### Matching a target effective hole mass within a set of crystals that contain silver

Search among 9 crystals that contain silver for an effective hole mass of 1.2 mₑ, within 0.1 mₑ. Method: LAK in VASP, one candidate per run.

The table below lists the band gap of every candidate, taken from earlier calculations.

```
candidate     structure  band gap (eV)
NaAgO            I4/mmm          1.536
AlAgSeS      I2_12_12_1          2.357
GaAgSeS      I2_12_12_1          1.523
Li2Al3AgTe6        P31m          0.865
NaAgS            I4/mmm          2.193
GaAgO2             R-3m          1.185
Ag2WSnO6            R-3          2.491
Cs2AgSbBr6        Fm-3m          1.379
Cs2AgSbCl6        Fm-3m          1.936
```

Earlier results for crystals that contain silver show that those with a larger band gap mostly have a larger effective hole mass. This guides the choice of candidates.

The search begins with GaAgSeS, which gives 0.5 mₑ. Below target. Cs2AgSbCl6, whose band gap is larger at 1.936 eV, gives 0.4 mₑ. The result for Cs2AgSbCl6 moved away from the target, against the rule of thumb. Band gap is not all that counts. The search continues. Since the result is too low, we chose Ag2WSnO6, whose band gap is larger at 2.491 eV, and obtained 2.0 mₑ. From a straight line through the last two points, the target corresponds to a band gap of about 2.213 eV. NaAgS, at 2.193 eV, comes nearest among those left and yields 1.2 mₑ. With a target of 1.2 mₑ, this crystal meets the criterion, and no further crystals are needed.